The aim is the strain along [010] under uniaxial stress at which TiW (Cmmm) has a Fermi velocity of 3.91 ×10⁵ m/s (tolerance 0.01 ×10⁵ m/s). Runs were done with PBE in GPAW. Only -3, -1.5, 0, +1.5 and +3 % can be run, and nothing in between.

First run, at 0 %: 3.97 ×10⁵ m/s. Too high. With a single point the direction is unknown, so a second run at -1.5 %: 3.94 ×10⁵ m/s. Fitting a line through the last two results puts the target near -3.0 %. I ran the nearest setting, -3 %: 3.91 ×10⁵ m/s. This meets the target within the tolerance. Total: three runs.